Finding the share of O replaced by S that gives SrSnO3 (Imma) the right maximum gap near the Fermi level

To settle which share of O replaced by S yields a maximum gap near the Fermi level of 1.748 eV for SrSnO3 (Imma), within 0.040 eV, a series of LDA calculations was run in SIESTA. All values refer to crystal structures that were relaxed beforehand with HSE06. Because runs can only be performed at 0, 2.78, 4.17 and 16.67 %, the question comes down to choosing among these settings.

To begin with, a run at 2.78 % gives 1.397 eV. This result is below the target, and one run alone cannot show which way the setting should move, so the next run is made at 0 %, giving 1.723 eV. This result is close enough to the target of 1.748 eV, and the search stops.